For NiCu (Pmmn), the biaxial strain in the (001) plane is sought at which the volume per atom equals 11.244 Å³, within 0.020 Å³. Calculations with MACE-MPA-0, carried out in MACE, provide the answer. It should be understood that results can be obtained solely at -0.75, 0, +0.75 and +1.5 %.

The first run, at 0 %, gives 11.342 Å³.

The next run uses −0.75 % and gives 11.244 Å³. This setting was chosen because the value so far was too high, and stretching a crystal usually gives it more volume. This value lies within the tolerance, so no further runs are needed.